Among 13 crystals that contain silicon, a crystal with a volume per atom of 14.56 Å³ is sought, with a tolerance of 0.50 Å³. Each candidate is calculated in turn, using PBEsol in GPAW.

For all candidates, the mean atomic mass is known in advance. It is listed in the following table.

| candidate | structure | mean atomic mass (u) |
|---|---|---|
| NbV2Si6 | C222 | 40.4 |
| HfNb3Si4 | Pmmn | 71.2 |
| SiGe3O8 | P2/m | 31.2 |
| Nb3Co3SiGe2 | P-6 | 69.9 |
| CdPdSi | Fmmm | 82.3 |
| SiC3 | Imm2 | 16.0 |
| FeSi | rock salt | 42.0 |
| Zr2TiTaSi4 | Pmmm | 65.5 |
| Mg4SiGe | P4/nmm | 33.0 |
| LaRu3SiGe | P6_3/mmc | 90.5 |
| MgZnSi2N4 | Pc | 25.2 |
| Si2Se3S | C2 | 54.2 |
| HfV3Si8 | Amm2 | 46.3 |

Earlier results for crystals that contain silicon point to a relation between mean atomic mass and volume per atom. A higher mean atomic mass mostly comes with a larger volume per atom. The search is guided by this relation.

The first calculation is for FeSi. It yields a volume per atom of 12.71 Å³.

Since the result is too low, Si2Se3S is chosen next for its higher mean atomic mass of 54.2 u. It yields 24.48 Å³.

A straight line through the last two points indicates a mean atomic mass of about 43.9 u, and HfV3Si8, whose mean atomic mass of 46.3 u is the nearest among the rest, returns 13.64 Å³.

The three runs did not yield a crystal that meets the target of 14.56 Å³. On the basis of the results and the search rule, such a crystal would have a mean atomic mass between 46.3 u and 54.2 u. There is no remaining candidate in that range. The closest value obtained was 13.64 Å³, for HfV3Si8.